# Screening crystals of four elements by minimum direct gap

Here the question is which of 13 crystals of four elements reaches a minimum direct gap of 4.10 eV, within 0.10 eV. We answer it by calculating one candidate after another with r2SCAN+D3(BJ) in the unnamed plane-wave code. We already know the mean atomic mass of every candidate and list it below.

```
candidate   structure  mean atomic mass (u)
BaBiIO2          Cmcm                 101.0
WMoTe2Se2       P-6m2                 115.5
La2MgSiO6         R-3                  42.6
SrZrSeO2       P4/mmm                  58.0
SrZrSO2        P4/mmm                  48.6
LaHf2CuO6      P4/mmm                  65.5
LaTi2AuO6      P4/mmm                  52.8
Ag2GeTeS2        Imm2                  80.0
H5C5N3O           P-1                   8.8
HfTiSe2S2        P2/m                  74.7
In4TeSeS2        P3m1                  91.2
ZrHf3Se3S5         Cm                  85.3
TaNbIn2O8          P2                  52.6
```

Earlier results indicate that, within crystals of four elements, the minimum direct gap is mostly smaller where the mean atomic mass is higher. This trend guides the selection.

The search starts with WMoTe2Se2, whose minimum direct gap comes out at 0.39 eV. Since the value is too low, the search moves to La2MgSiO6, whose mean atomic mass is lower at 42.6 u. Its result is 4.61 eV. A straight line through the last two results puts the target at a mean atomic mass of about 51.4 u. Of the candidates left, TaNbIn2O8 comes nearest with 52.6 u, and it gives 4.12 eV. This crystal is the one the search looks for, so the search ends.